The target is a longitudinal speed of sound of 3.6 km/s, with a tolerance of 0.1 km/s, and the candidates are 11 crystals of space group C2/m that contain nitrogen. Their longitudinal speed of sound is calculated one by one with PBEsol in VASP.

Earlier calculations give the volume per atom for each candidate, as shown in the following table.

```json
[
  {"candidate": "Sc3InN4", "volume per atom (Å³)": 11.5},
  {"candidate": "YScInN3", "volume per atom (Å³)": 12.7},
  {"candidate": "Ba4Sr2H3N3", "volume per atom (Å³)": 20.8},
  {"candidate": "Zn3Si2GeN6", "volume per atom (Å³)": 8.9},
  {"candidate": "Y2ScAlN4", "volume per atom (Å³)": 12.1},
  {"candidate": "AlIn4N5", "volume per atom (Å³)": 11.8},
  {"candidate": "Y3ScGa2N6", "volume per atom (Å³)": 12.2},
  {"candidate": "MgCd2C3N6", "volume per atom (Å³)": 12.3},
  {"candidate": "YAl2InN4", "volume per atom (Å³)": 10.8},
  {"candidate": "YScAl2N4", "volume per atom (Å³)": 10.6},
  {"candidate": "Sc2GaIn3N6", "volume per atom (Å³)": 11.6}
]
```

Earlier results suggest a useful rule for crystals of space group C2/m that contain nitrogen: where the volume per atom is larger, the longitudinal speed of sound is mostly lower. The search followed this rule in choosing candidates. As a starting point, MgCd2C3N6 is calculated, giving a longitudinal speed of sound of 5.7 km/s. The value exceeds the target, and the search therefore moves to a larger volume per atom. For YScInN3, with a volume per atom of 12.7 Å³, the result is 7.2 km/s. The result for YScInN3 moved away from the target, contrary to the rule of thumb, which shows that the volume per atom is not the only factor. The search nevertheless continues. Since the result lies above the target, the next candidate should have a larger volume per atom. This is Ba4Sr2H3N3, with 20.8 Å³, and its calculation gives 3.6 km/s. With this result the search is complete: this crystal is the one that was looked for, and it took three runs to find it.